Search across 11 sheets that contain chlorine. Target ionisation energy: 7.97 eV ± 0.08 eV. Each candidate is run with PBE+D3(BJ) in GPAW. Band gap of the candidates, from earlier calculations:

\begin{tabular}{lrr}
\hline
candidate & form & band gap (eV) \\
\hline
CdBiClO2 & 2 layers & 3.013 \\
BiClO & single layer & 2.756 \\
Al2Cu2Bi2S3Cl8 & single layer & 1.375 \\
In2NCl & 2 layers & 1.026 \\
Re3S4Cl & single layer & 1.498 \\
MnPbI2Cl2 & single layer & 1.944 \\
TiCdCl6 & single layer & 2.025 \\
CdCl2 & 4 layers & 3.616 \\
NaNbCl6 & 2 layers & 2.274 \\
AlCl3 & 5 layers & 5.324 \\
ZnCd2Cl6 & single layer & 4.037 \\
\hline
\end{tabular}

Earlier results for sheets that contain chlorine show that a larger band gap mostly comes with a higher ionisation energy. This guides the choice of candidate. Run 1, Al2Cu2Bi2S3Cl8: 6.19 eV. This lies below the target. A crystal with a larger band gap is tried next: ZnCd2Cl6, at 4.037 eV. The result is 7.91 eV. This crystal is the one the search was looking for.